Locating the biaxial strain in the (100) plane at which In2Ni6BiSb (Pmm2) attains a required density

Using VASP 6.6.1 with r2SCAN, we determined which biaxial strain in the (100) plane brings the density of In2Ni6BiSb (Pmm2) to 9.561 g/cm³, allowing a deviation of 0.010 g/cm³. Runs are available at -1, -0.5, 0, +0.5 and +1 % and at no other settings.

The first run, at 0 %, gives 9.579 g/cm³. The current value is too high. As stretching a crystal usually lowers its density, the appropriate next setting is +0.5 %, and this yields 9.529 g/cm³. The search ends without a setting inside the tolerance. The results for 0 % and +0.5 %, which are neighbours in the list of available settings, bracket the target of 9.561 g/cm³. The nearer result is that for 0 %, namely 9.579 g/cm³, and a straight line between the two would meet the target at about +0.18 %.